Among 14 crystals that contain palladium, we look for one with a maximum zone-centre phonon frequency without LO shift of 179.34 cm⁻¹, to within 8.00 cm⁻¹. Calculations use PBEsol in VASP 6.6.1, one candidate per run.

Earlier calculations give the following values of mean nearest-neighbour distance for the candidates:

| candidate | structure | mean nearest-neighbour distance (Å) |
|---|---|---|
| Mg4CdPdAs4 | Pm | 2.62 |
| Fe2PdPt | P4/mmm | 2.65 |
| PdIrSi2 | Pmm2 | 2.44 |
| YPd3Ge | P4mm | 2.51 |
| NiPd | C2/m | 2.51 |
| FeCoPd2 | Heusler | 2.57 |
| ZnPd2Bi | Heusler | 2.82 |
| GaAuPdSn | P3m1 | 2.65 |
| PdS | NiAs type | 2.51 |
| BaPd5 | P6/mmm | 2.76 |
| Au3Pd4Sn2 | P-3m1 | 2.67 |
| NiPdSiGe | Pmn2_1 | 2.38 |
| Al5Pd | I4/mcm | 2.60 |
| BaPdTe | I4_1md | 2.94 |

For crystals that contain palladium, earlier results show that the maximum zone-centre phonon frequency without LO shift is mostly lower where the mean nearest-neighbour distance is larger. We let this guide the search.

The calculation for NiPd, our first candidate, gives a maximum zone-centre phonon frequency without LO shift of 264.66 cm⁻¹.

The value is above the target. A larger mean nearest-neighbour distance is therefore sought, and Au3Pd4Sn2 (2.67 Å) is calculated next, giving 185.09 cm⁻¹.

The value is within the tolerance, so the search ends with this crystal after two runs.